Picking out one of the films with (001) faces by its ionisation energy

Out of 14 films with (001) faces, which one has an ionisation energy of 2.6 eV, within 0.2 eV? We calculate ionisation energy one candidate at a time with PBE in SIESTA. The geometries come from an earlier relaxation with PBEsol. Here is the band gap of each candidate, from earlier calculations:

```
candidate,crystal structure,film,band gap (eV)
SnSO(001),P2_13,11.5 Å,1.01
WPbO4(001),I4_1/a,8.9 Å,2.96
NaVO3(001),C2/c,5.5 Å,3.26
Ca3AsN(001),Pnma,13.3 Å,0.88
MnWO4(001),P2/c,5.0 Å,1.78
Sc2InN3(001),–,"10 Å, Sc at the surface",0.73
AlGaO3(001),C2/m,16.7 Å,1.93
TiGeO4(001),P-42_1m,17.6 Å,1.43
YNbO4(001),P2/c,10.5 Å,3.45
YScInN3(001),–,"10 Å, Y at the surface",0.63
Li3Cu2Br5(001),–,"14 Å, Cu at the surface",1.20
Al2O3(001),C2/m,21.9 Å,2.93
BaZrS3(001),Pnma,6.9 Å,1.61
ZrO2(001),P2_1/c,7.8 Å,3.82
```

Earlier results for films with (001) faces show that those with a larger band gap mostly have a higher ionisation energy. We can use that to guide the choice. Our first calculation is for MnWO4(001), and it gives 5.6 eV. Since the result is above the target, we pick Sc2InN3(001) with its smaller band gap of 0.73 eV. That gives 3.4 eV. The value being too high, the search turns to YScInN3(001), which has a smaller band gap (0.63 eV). Its calculated value is 2.5 eV. So this is the crystal we were looking for.